### ZnSnO3 (R-3): the thickness of a film with (0001) faces that gives the wanted electron affinity

At which thickness of a film with (0001) faces does the electron affinity of ZnSnO3 (R-3) come to 4.29 eV, within 0.05 eV? This is determined with PBEsol in GPAW. Calculations are available for 4.7, 9.4, 14 and 18.7 Å only.

A first run at 9.4 Å gives 4.88 eV. The value exceeds the target, but the direction of change cannot be told from a single run. A further run at 4.7 Å gives 4.26 eV. This is within the tolerance, and the search is ended.